Searching films with (0001) faces for a wanted work function

Among 9 films with (0001) faces, we are looking for one whose work function is 4.125 eV, to within 0.050 eV. Each candidate is calculated in turn with PBE in GPAW. Earlier calculations give us a starting point: the mean nearest-neighbour distance of each candidate, shown in the table below.

```
candidate,crystal structure,film,mean nearest-neighbour distance (Å)
RuMo(0001),–,"9 Å, Mo at the surface",2.64
ScHf3(0001),P6_3/mmc,10.1 Å,3.00
Ag3Ge2(0001),–,"12 Å, Ge at the surface",2.90
Li5Sn2(0001),R-3m,13.2 Å,2.81
In2Ag3(0001),–,"12 Å, In at the surface",2.92
Rh(0001),hcp,13.2 Å,2.68
Co2Ru(0001),CdI2 type,18.7 Å,2.51
ScCdHg2(0001),–,"7 Å, Hg at the surface",3.11
TiAg2(0001),–,"14 Å, Ti at the surface",2.91
```

When choosing among films with (0001) faces, it helps that a larger mean nearest-neighbour distance has mostly gone with a smaller work function in earlier results for such crystals. We let this guide the search.

Our first calculation is for TiAg2(0001), with a result of 4.379 eV.

Too high. The next candidate should have a larger mean nearest-neighbour distance, so we pick ScHf3(0001), with 3.00 Å, and get 4.185 eV.

We are too high, which points to a crystal with a larger mean nearest-neighbour distance. With 3.11 Å, ScCdHg2(0001) fits, and it gives 4.045 eV.

Here the search stops. If we follow the rule that guided it and take the results so far into account, the wanted crystal should have a mean nearest-neighbour distance no lower than 3.00 Å and no higher than 3.11 Å. No untried candidate lies in that interval. Our closest result was for ScHf3(0001), which gave 4.185 eV.